The task is to find the strain along [110] under uniaxial stress that gives Ba2Tl2CuO6 (I4/mmm) a density of 7.866 g/cm³. The result may differ from the target by 0.009 g/cm³. Each run uses PET-MAD-S 1.6 in UPET 0.3.1. Runs can be carried out at 0, +1.5, +3 and +4.5 % and at no other settings.

We begin with a run at 0 %. This gives 7.981 g/cm³.

At this point the value is too high. The relevant fact is that stretching a crystal usually lowers its density. This points to +3 % as the next setting. The run gives 7.866 g/cm³.

The result lies within the tolerance. The search took two runs in total.